**Searching among crystals of space group C2/m that contain sulfur for a chosen Young's modulus**

Calculations with SevenNet-l3i5+D3(BJ) in SevenNet are used to identify which of 8 crystals of space group C2/m that contain sulfur reaches a Young's modulus of 43.04 GPa, within 2.00 GPa. The candidates are treated one at a time.

The table below lists the candidates together with their volume per atom, as obtained in earlier calculations.

| candidate | volume per atom (Å³) |
|---|---|
| Sn3Se2S4 | 23.87 |
| Li2YBiS4 | 20.03 |
| ZrSn3S8 | 22.23 |
| Hg3Bi2S2Cl8 | 26.72 |
| Zn3Bi2S2Cl8 | 23.89 |
| SbAsTe2S | 26.54 |
| Cd3Bi2S2Cl8 | 26.23 |
| ZrHf2S6 | 21.79 |

The choice of candidates is guided by a trend seen in earlier results for crystals of space group C2/m that contain sulfur, in which a larger volume per atom is mostly accompanied by a lower Young's modulus.

The search starts with Li2YBiS4, which gives 68.85 GPa.

Since the value is too high, the next candidate should have a larger volume per atom. Sn3Se2S4, with 23.87 Å³, gives 44.43 GPa.

That matches the target of 43.04 GPa, so this crystal is the one being looked for.